# Reaching a chosen formation energy in Al3GaO6 (R3) by adjusting the share of Al replaced by Sc

This work finds, by PBEsol calculations with VASP 6.6.1, the share of Al replaced by Sc for which the formation energy of Al3GaO6 (R3) equals -2.93 eV/atom to within 0.02 eV/atom. Runs are available at 0, 33.3, 66.7 and 100 % and at no intermediate values.

A first calculation at 66.7 % returns -3.06 eV/atom. The value falls short of the target. Since a single run gives no direction, we try 0 % next, obtaining -2.85 eV/atom. Following a straight line through the latest pair of runs points to roughly 25 %. The calculation at 33.3 % returns -2.93 eV/atom. This lies within the tolerance of the target, so the search ends after three runs.